This search runs through 10 crystals that contain barium, one calculation at a time, until one has an elastic constant C44 of 52 GPa, within 3 GPa. All calculations use PBEsol in the unnamed plane-wave code. Earlier calculations already provide the mean nearest-neighbour distance of each candidate, as listed below.

| candidate | structure | mean nearest-neighbour distance (Å) |
|---|---|---|
| Ba2GaOsO6 | Fm-3m | 2.1460 |
| BaMgGa3 | I-4m2 | 2.8117 |
| Ba2InOsO6 | Fm-3m | 2.1665 |
| Ba2TlRuO6 | Fm-3m | 2.1687 |
| BaSr3Sb2O | I4mm | 2.8844 |
| BaMgGa | P4/nmm | 3.0724 |
| Ba2Ag2SbP | P-6m2 | 2.9228 |
| Ba2LiReO6 | Fm-3m | 2.1016 |
| BaAgAs | P6_3/mmc | 2.9055 |
| Ba2AlOsO6 | Fm-3m | 2.1198 |

The choice of candidates is guided by what earlier results show for crystals that contain barium: a larger mean nearest-neighbour distance usually comes with a lower elastic constant C44.

1. The first candidate is Ba2GaOsO6, whose elastic constant C44 comes out at 104 GPa.
2. Too high, so we move to a larger mean nearest-neighbour distance. The choice is BaMgGa3, whose mean nearest-neighbour distance is 2.8117 Å, and its result is 46 GPa.
3. To bring the value up toward the target, we take Ba2TlRuO6, with a smaller mean nearest-neighbour distance of 2.1687 Å. Its result is 51 GPa.

That result lies within the tolerance, which makes this crystal the one being sought. The search ends after three runs.